For ScGa3O6 (Cm), the question is at which biaxial strain in the (001) plane the minimum direct gap reaches 2.69 eV, within 0.02 eV. Calculations with PBEsol in VASP answer it one run at a time. The calculations can only be carried out at a fixed set of settings, namely -3.6, -2.4, -1.2 and 0 %.

A first calculation at -3.6 % yields 3.08 eV. The first run already used a setting at one end of the available range, and its result came out too high. That leaves only settings on one side to try, so the next run uses -2.4 %. It gives 3.00 eV. That was a move in the right direction, though it fell short. Going further, to 0 %, gives 2.70 eV. With this, the target of 2.69 eV is met within the tolerance, and no further runs are needed.